Share of Si replaced by Sb required for a target distance to the site's neighbours in TiSi2 (Cmcm)

The share of Si replaced by Sb at which TiSi2 (Cmcm) has a distance to the site's neighbours of 2.855 Å (tolerance 0.007 Å) is determined from a series of PET-OMAD-S calculations with UPET. Calculations are available only at 0, 5, 12.5 and 25 %.

Run 1: 0 %, result 2.750 Å. Run 1 was placed at a boundary setting and returned a value below the target. All remaining candidates lie on one side of it. The next run, at 12.5 %, returned 2.874 Å.

Runs at 0 % and 12.5 % enclose the target. The intermediate setting 5 % gives 2.856 Å. This is within the tolerance of the target, and the search ends.